Among 14 films that contain silver, the aim is to find a crystal with an electron affinity of 4.702 eV, within 0.070 eV. The calculations use PBEsol in VASP 6.6.1 and treat one candidate at a time.

Earlier calculations provide the band gap for every candidate, as listed in the table.

| candidate | crystal structure | film | band gap (eV) |
|---|---|---|---|
| NaAgO(110) | I4/mmm | 6.6 Å | 1.5 |
| TaAgS3(001) | Pnma | 6.1 Å | 0.4 |
| CdAg2SiTe4(100) | I-42m | 9.4 Å | 0.5 |
| Li2Ag2BrCl3(11-20) | R3m | 7.6 Å | 2.5 |
| AgSbTe2(11-20) | R-3m | 4.3 Å | 0.6 |
| Ag2SeO4(001) | Fddd | 15.7 Å | 0.4 |
| GaAgO2(11-20) | P3m1 | 6.3 Å | 0.8 |
| AgInTe2(110) | I-42d | 4.5 Å | 1.6 |
| AgI(110) | rock salt | 6.3 Å | 0.3 |
| ScAgS2(11-20) | R3m | 5.5 Å | 1.5 |
| GaAgTeSe(010) | Cc | 8.6 Å | 1.3 |
| CuAgS(010) | Cmcm | 13.4 Å | 0.2 |
| GaAg2BS4(100) | I-4 | 13.7 Å | 1.0 |
| AlAgSe2(110) | I-42d | 8.4 Å | 1.7 |

Since earlier results for films that contain silver show that those with a larger band gap mostly have a smaller electron affinity, the band gap of each candidate offered a guide to where its electron affinity would lie. The first result is that of AlAgSe2(110): 4.048 eV. The result lies below the target. The next candidate therefore has a smaller band gap: GaAgTeSe(010), at 1.3 eV, which gives 4.077 eV. With the value too low, a candidate with a smaller band gap follows. GaAgO2(11-20), whose band gap is 0.8 eV, gives 5.323 eV. According to a straight line through the last two results, a band gap of about 1.0 eV should meet the target. The closest of the remaining crystals is GaAg2BS4(100), with 1.0 eV, which gives 4.746 eV. This result, 4.746 eV for GaAg2BS4(100), lies within the tolerance, and the search ends after four runs.